Setting the density of Li (bcc) by way of the pressure

The aim is to find the pressure at which Li (bcc) has a density of 0.62 g/cm³, to within 0.01 g/cm³. The runs use PBEsol in VASP. Only a fixed set of settings can be run here: 0, 1, 2 and 3 GPa.

A first run at 0 GPa comes out at 0.57 g/cm³.

So far the result is too low. We know that pressure raises the density. That points to 2 GPa, which gives 0.65 g/cm³.

The linear estimate from the last two runs is about 1.2 GPa. The closest available setting is 1 GPa, and it gives 0.61 g/cm³.

That is within the tolerance, so the search stops here.